## Screening films with (110) faces that contain silicon for a target work function

Calculations with LDA in GPAW are carried out on 9 films with (110) faces that contain silicon, one at a time, to find one with a work function of 4.48 eV, within 0.02 eV.

The mean nearest-neighbour distance of each candidate is known from earlier calculations and is listed below.

```
candidate        crystal structure   film  mean nearest-neighbour distance (Å)
CoNiSiGe(110)                 P4mm  6.6 Å                                2.297
TiMoSi4(110)                  F222  4.0 Å                                2.516
WSi2(110)                   I4/mmm  6.8 Å                                2.513
TiWSi4(110)                   F222  8.0 Å                                2.464
MnFe2Si(110)               Heusler  5.8 Å                                2.323
TiTaSi2Ge2(110)               F222  4.2 Å                                2.505
W3Si4Ge2(110)                 C2/m  7.6 Å                                2.517
NbNiSi(110)           half-Heusler  3.9 Å                                2.326
WMoSi4(110)                 P4/mmm  6.8 Å                                2.526
```

Previous calculations on films with (110) faces that contain silicon show a tendency for the work function to be smaller when the mean nearest-neighbour distance is larger. This tendency informs the choice of the next candidate.

For TiWSi4(110), the first crystal considered, the calculation gives 4.53 eV.

The target has been exceeded, which calls for a larger mean nearest-neighbour distance. The next candidate is WSi2(110), with 2.513 Å, and the result is 4.58 eV.

Contrary to expectation, the result for WSi2(110) is further from the target. The mean nearest-neighbour distance alone does not account for the behaviour, and the search continues. Since the result exceeds the target, the next candidate should have a larger mean nearest-neighbour distance. WMoSi4(110), at 2.526 Å, is selected and yields 4.49 eV.

This crystal meets the criterion, and no further candidates need to be examined.